To find which of 9 crystals of space group Pmma has a density of states near the Fermi level within 0.02 states/eV per atom of 0.48 states/eV per atom, I calculated the candidates in turn with WC, using FLEUR. The crystal structures I started from were relaxed with PBEsol. I already had the mean atomic mass for all of them:

| candidate | mean atomic mass (u) |
|---|---|
| PtRe | 190.65 |
| TiPt | 121.47 |
| PtSi | 111.58 |
| IrW | 188.03 |
| Al2CoNi | 42.90 |
| PtMo | 145.52 |
| HfTiGe2 | 92.90 |
| CoW | 121.39 |
| NiW | 121.27 |

Earlier results for crystals of space group Pmma show that those with a higher mean atomic mass mostly have a higher density of states near the Fermi level, so I used that to guide my choice.

I began with TiPt and found a density of states near the Fermi level of 0.99 states/eV per atom.

That was too high. I tried HfTiGe2 next, with a mean atomic mass of 92.90 u, which is lower, and found 0.48 states/eV per atom.

So this is the crystal I was looking for, and I stopped after two runs.